# Control of the uniaxial stress of ZrNbC2 (R-3m) by strain along [0001] under uniaxial stress

We determine, with PBE in GPAW, the strain along [0001] under uniaxial stress at which ZrNbC2 (R-3m) attains a uniaxial stress of 6.008 GPa to within 0.600 GPa. The accessible settings are restricted to -1.5, -0.75, +0.75 and +1.5 %.

The first run, at -1.5 %, gives -6.372 GPa. With the value too low, the next step follows from physics: more stretching needs more tensile stress. Hence -0.75 %, giving -3.170 GPa. Linear estimation puts the target at about +1.40 %. The nearest setting available is +1.5 %, giving 6.224 GPa. The result lies within tolerance, so the search stops after three runs.

Runs are summarized below in the sequence in which they were carried out.

\begin{tabular}{lr}
\hline
strain (\%) & uniaxial stress (GPa) \\
\hline
-1.5 & -6.372 \\
-0.75 & -3.170 \\
1.5 & 6.224 \\
\hline
\end{tabular}